Which of the 16 crystals of three elements has an elastic constant C11 of 67.2 GPa? A result within 10.0 GPa is accepted, and the elastic constant C11 is obtained for each candidate separately from SevenNet-0 calculations in SevenNet. The mean nearest-neighbour distance of each candidate is known from earlier calculations and is listed in the table below.

```
candidate           mean nearest-neighbour distance (Å)
Sc3GaN4 (R-3m)                                    2.214
Hf2TiC3 (P-3m1)                                   2.266
LuYO3 (P-3m1)                                     2.255
Cd5S4O (I-4m2)                                    2.481
ScInSe3 (P6_3/mmc)                                2.685
Ba3Na2Sr3 (R3m)                                   4.072
HfSiO4 (I4_1/amd)                                 1.721
V2GeSn (R3m)                                      2.426
Mn2ZnAu (P4/mmm)                                  2.731
HfWN (P31m)                                       2.158
CaSb2O6 (Fm-3m)                                   2.061
MgBi2O6 (P-42_1m)                                 2.111
Ga6AsP5 (R3)                                      2.390
Al5CoNi4 (P4/mmm)                                 2.487
Zr3CrN4 (Pm-3m)                                   2.266
Pb3SeS2 (P-3m1)                                   3.027
```

Earlier results for crystals of three elements show a tendency for a larger mean nearest-neighbour distance to go with a lower elastic constant C11, and this tendency guides the search.

1. The search is begun with LuYO3, for which 248.3 GPa is obtained.
2. A value above the target calls for a crystal with a larger mean nearest-neighbour distance. The choice falls on Mn2ZnAu (2.731 Å), which yields 83.6 GPa.
3. The value lies above the target. A candidate with a larger mean nearest-neighbour distance is therefore needed, and Pb3SeS2, with 3.027 Å, is calculated, giving 74.6 GPa.

The search is concluded here, as this crystal gives the required value.